### How I found the strain along [1-100] under uniaxial stress for a chosen Fermi velocity in TiTaC2 (R-3m)

At what strain along [1-100] under uniaxial stress does TiTaC2 (R-3m) reach a Fermi velocity of 6.656 ×10⁵ m/s, within 0.020 ×10⁵ m/s? I worked it out with PBE calculations in CP2K. I can only run the calculations at -2.4, -1.2, 0, +1.2 and +2.4 %, so the answer has to come from one of those settings.

My first run was at −1.2 %, which gives 6.698 ×10⁵ m/s. This is above the target, but one run isn't enough to know where to go, so the second run was at −2.4 %, giving 6.702 ×10⁵ m/s. That moves the value the wrong way, so I went to 0 % instead. The result is 6.685 ×10⁵ m/s. Right direction, not far enough. Going on to +1.2 % gives 6.606 ×10⁵ m/s. The target of 6.656 ×10⁵ m/s lies between the results for 0 % and +1.2 %, which are neighbouring settings, but neither result is within the tolerance. The closer one is 0 %, with 6.685 ×10⁵ m/s. A straight line between the two results reaches the target at about +0.4 %.

To sum up, here is each run in the sequence I carried them out:

| strain (%) | mean Fermi velocity (×10⁵ m/s) |
|---|---|
| −1.2 | 6.698 |
| −2.4 | 6.702 |
| 0 | 6.685 |
| 1.2 | 6.606 |